### Band gap screening of crystals that contain magnesium against a target value

Using the unnamed code with r2SCAN, the band gap is calculated for candidates from 11 crystals that contain magnesium, one at a time, until one reaches 3.07 eV within 0.20 eV. The mean atomic mass is already known for every candidate and is listed below.

```
candidate           mean atomic mass (u)
Mg3ZnSe4 (P-43m)                   56.77
Mg5ZnO6 (Amm2)                     23.57
MgTiCo6C2 (P4/mmm)                 44.98
MgGeBiN (P3m1)                     79.98
MgSiO3 (Cmcm)                      20.08
MgBe3O4 (I-42m)                    14.42
LaMg2Zn2 (I4/mmm)                  63.66
LaMgBN (P4/nmm)                    47.01
Mg3CdSe4 (P-43m)                   62.65
MgSe (NiAs type)                   51.64
Mg2ZnHgTe4 (I-42m)                103.12
```

For crystals that contain magnesium, previous results indicate that the band gap is mostly smaller where the mean atomic mass is higher, and the search makes use of this.

First to be calculated is MgBe3O4, with a band gap of 6.70 eV. Since the result is above the target, Mg3ZnSe4 is chosen next for its higher mean atomic mass of 56.77 u. Its result is 2.81 eV. Drawing a straight line through the two latest results gives a mean atomic mass of about 53.94 u. MgSe, with 51.64 u, is the nearest of those remaining and gives 3.13 eV. The answer is MgSe, with 3.13 eV, found after three runs.